The question is at which biaxial strain in the (001) plane the Poisson's ratio of AlP (zinc blende) reaches 0.259, within 0.001. I answered it with calculations using PBEsol in Quantum ESPRESSO. As for the grid, it covers -1.2, 0, +1.2 and +2.4 % and nothing in between, since no other settings could be run.

Starting at 0 %, the result is 0.275. Since the value is too high and a single point gives no direction, I tried -1.2 % next, which gives 0.285. Based on a straight line through the previous two runs, about +1.9 % should do it. Running at +2.4 %, the nearest option, gives 0.259. With that, the target is met within tolerance and no further runs are needed.